We ask at which pressure the minimum optical phonon frequency of CdHgSeS (R3m) reaches 15.7 cm⁻¹, within 0.7 cm⁻¹, and answer this with calculations using PBEsol in VASP. Only the settings 0, 1, 2 and 4 GPa enter the calculations, so the answer must come from among them.

A first run at 0 GPa returns 29.3 cm⁻¹. With the first run at the edge of the range and its value too high, every remaining candidate lies on one side. The search turns to 1 GPa and obtains 26.9 cm⁻¹. We continue in the same direction to 2 GPa, since the last step did not go far enough. It gives 23.9 cm⁻¹. A straight line through the last two runs reaches the target at about 4.7 GPa. The nearest available setting is 4 GPa, and it gives 15.5 cm⁻¹. With this result inside the tolerance, the search concludes.